### Selection from crystals that contain selenium on the basis of minimum direct gap

Which of 12 crystals that contain selenium has a minimum direct gap of 3.225 eV, within 0.090 eV? Candidates are calculated one by one, using PBE0 in PySCF 2.15.1. The crystal structures were relaxed beforehand with PBE+D3(BJ).

For guidance, the mean atomic mass of each candidate, already known, is tabulated below.

| candidate | mean atomic mass (u) |
|---|---|
| GaSe (P-6m2) | 74.35 |
| MoSeS (P-3m1) | 68.99 |
| SiSe2 (Ibam) | 62.01 |
| WMoTe2Se2 (P3m1) | 115.49 |
| SeS2 (C2) | 47.70 |
| Al4Se3S (P3m1) | 47.11 |
| TaSbSe5 (Pm) | 99.65 |
| In4Te2SeS (P3m1) | 103.19 |
| ZnSe (zinc blende) | 72.18 |
| ZnSe (P4/nmm) | 72.18 |
| HfSeS (P3m1) | 96.51 |
| Bi2Se3 (R-3m) | 130.97 |

Earlier results for crystals that contain selenium show that those with a higher mean atomic mass mostly have a smaller minimum direct gap. This guides the choice of candidates.

The first calculation, for Al4Se3S, yields 3.800 eV. Being too high, this points towards a higher mean atomic mass. The candidate SiSe2, with a mean atomic mass of 62.01 u, gives 3.278 eV. That identifies the crystal sought. The search is complete after two runs.